This section seeks the share of Te replaced by S at which ZnTe (zinc blende) attains a lattice parameter a of 5.33 Å, to within 0.04 Å, using PBEsol as implemented in SIESTA 5.4.2. Calculations are available only at 0, 50, 75 and 100 %, so the answer can be given only in terms of these settings.

At 50 %, the initial run produces 5.71 Å. With the value too high and only one point available, it is unclear which way the setting should move, so a further run is made at 0 %, where the result is 6.06 Å.

The last step went the wrong way, so the next run is made on the other side, at 75 %, giving 5.53 Å. The change went the right way without going far enough, so a run further along, at 100 %, follows. It gives 5.35 Å. With this value inside the tolerance, the search is complete, having taken four runs in total.